PBE calculations in the unnamed code are run on 12 crystals that contain selenium, one at a time, until one shows a volume per atom of 17.542 Å³ within 0.600 Å³. The mean atomic mass of each candidate is known in advance and given below.

| candidate | structure | mean atomic mass (u) |
|---|---|---|
| AlGa2InSe6 | Cm | 76 |
| ZrHf2SnSe8 | R3m | 100 |
| Cu3Se2 | P-42_1m | 70 |
| SnPb3Se4 | Pm-3m | 132 |
| ZnPb2Se2S | I-4m2 | 112 |
| Cu2HgSnSe4 | I-42m | 95 |
| Cd3SeS2 | Cm | 80 |
| Sn2SeS | P4/mmm | 87 |
| TaSeO | Cmmm | 92 |
| GaAuGeTe3Se | P1 | 114 |
| ZnCdSe2 | Pmn2_1 | 84 |
| Cd2TeSe | P-4m2 | 108 |

In earlier results on crystals that contain selenium, the volume per atom was mostly larger for those with a higher mean atomic mass. This trend guides the choice.

1. For ZnPb2Se2S, the first candidate, the calculated volume per atom is 32.813 Å³.
2. The result lies above the target. A crystal with a lower mean atomic mass comes next, Cu3Se2 (70 u), and gives 17.857 Å³.

With this result, the crystal fits the target of 17.542 Å³, and no further candidates are needed. The search took two runs.